Here we search for the pressure that gives LiSiBO4 (I-4) a density of 3.04 g/cm³, within 0.02 g/cm³. Each run is a calculation with PBEsol in VASP 6.6.1. We can only run the calculations at the following settings: 0, 5, 10 and 15 GPa. Values in between are not available.

We start at 0 GPa and get 2.75 g/cm³. So far the value is too low. Here some physics helps: pressure raises the density. Following that, we try 10 GPa and get 2.99 g/cm³. We moved in the right direction, but not far enough yet. The next run is at 15 GPa, and it gives 3.10 g/cm³. No setting hits the target of 3.04 g/cm³. It falls between the results for 10 GPa and 15 GPa, which sit next to each other, yet both miss by more than the tolerance. The nearest result comes from 10 GPa: 2.99 g/cm³. Drawing a straight line between the two gives an estimate of about 12.3 GPa.